Our task is to find, among 11 crystals of space group R-3m, a crystal with an effective hole mass of 1.3 mₑ, within 0.1 mₑ. Each candidate gets its own PBE calculation in SIESTA. The table below collects the minimum direct gap of each candidate, as earlier calculations give it.

| candidate | minimum direct gap (eV) |
|---|---|
| Sc3In2N5 | 1.9 |
| Na2Sn2O3 | 1.6 |
| BaHgSe2 | 2.1 |
| NaCu3O2 | 1.2 |
| ScZn2Al3O8 | 3.5 |
| Rb2Sn2O3 | 1.3 |
| K2Sn2O3 | 1.3 |
| Zn2Al3InO8 | 2.8 |
| MgGeN2 | 2.4 |
| Ca8ZnCdO10 | 2.6 |
| Sc4InN5 | 1.4 |

If we look at earlier results for crystals of space group R-3m, a larger minimum direct gap mostly comes with a larger effective hole mass. We choose the next candidate with that in mind. The first candidate is Zn2Al3InO8, which gives 1.9 mₑ. Too high. We move to a smaller minimum direct gap and take Sc3In2N5, whose minimum direct gap is 1.9 eV. It gives 0.4 mₑ. A straight line through the last two results puts the target at a minimum direct gap of about 2.4 eV. Of the crystals left, MgGeN2 comes nearest, at 2.4 eV, and gives 0.7 mₑ. That lands too low. We choose Ca8ZnCdO10, which has a larger minimum direct gap of 2.6 eV, and get 1.4 mₑ. This crystal meets 1.3 mₑ, and we need to look no further.